Which pressure gives SrSnS3 (R3m) a density of 4.300 g/cm³, to within 0.010 g/cm³? Calculations with PBE in GPAW are used to find out. Consider only 0, 1, 2 and 3 GPa, since runs at any other setting are not possible here.

We begin at 0 GPa and obtain 4.071 g/cm³. The value so far is too low. Since pressure raises the density, the next setting is 1 GPa. It gives 4.155 g/cm³. A linear estimate based on the last two runs gives about 2.7 GPa. At 3 GPa, the nearest available setting, the result is 4.303 g/cm³. Since this agrees with the target 4.300 g/cm³ within the tolerance, the search stops here.

All runs are tabulated below in the order performed.

| pressure (GPa) | density (g/cm³) |
|---|---|
| 0 | 4.071 |
| 1 | 4.155 |
| 3 | 4.303 |